Which of 9 crystals of two elements has an elastic constant C33 of 143 GPa, within 7 GPa? The elastic constant C33 is calculated with PET-OMAD-S+D3(BJ) in UPET, one candidate at a time. The mean nearest-neighbour distance of each candidate, taken from earlier calculations, is listed below.

| candidate | structure | mean nearest-neighbour distance (Å) |
|---|---|---|
| Sn3N4 | P6_3/m | 2.02 |
| AlSb | wurtzite | 2.63 |
| CdTe | wurtzite | 2.78 |
| CdS | wurtzite | 2.50 |
| CdSe | wurtzite | 2.61 |
| ZrO2 | P4_2/nmc | 2.07 |
| AlAs | wurtzite | 2.43 |
| AlP | wurtzite | 2.35 |
| ZnO | wurtzite | 1.96 |

Among crystals of two elements, earlier results indicate that a larger mean nearest-neighbour distance mostly goes with a lower elastic constant C33. The choice of candidates was guided by this. Starting with ZnO, an elastic constant C33 of 221 GPa is obtained. Above target, hence a candidate with a larger mean nearest-neighbour distance: AlP (mean nearest-neighbour distance 2.35 Å) gives 166 GPa. A straight line through the last two results puts the target at a mean nearest-neighbour distance of about 2.51 Å. Of those left, CdS comes nearest (2.50 Å) and gives 98 GPa. Linear estimate: mean nearest-neighbour distance about 2.40 Å. The closest remaining candidate is AlAs, at 2.43 Å. Result: 145 GPa. This crystal is the one sought, and the search ends here.